The Fermi velocity of TiVN2 (Pmm2) is to reach 2.037 ×10⁵ m/s within 0.010 ×10⁵ m/s. The biaxial strain in the (010) plane needed is found by calculations with LAK in VASP 6.6.1. Calculations can be run at -1, 0, +1 and +2 % and at no other settings.

Starting at 0 %, the result is 2.097 ×10⁵ m/s. Too high. One run does not show which way to go, so a second run at -1 %: 2.184 ×10⁵ m/s. A straight line through the last two results points to about +0.7 %. The nearest setting, +1 %, gives 2.031 ×10⁵ m/s. That matches 2.037 ×10⁵ m/s within tolerance, and the search stops here, after three runs.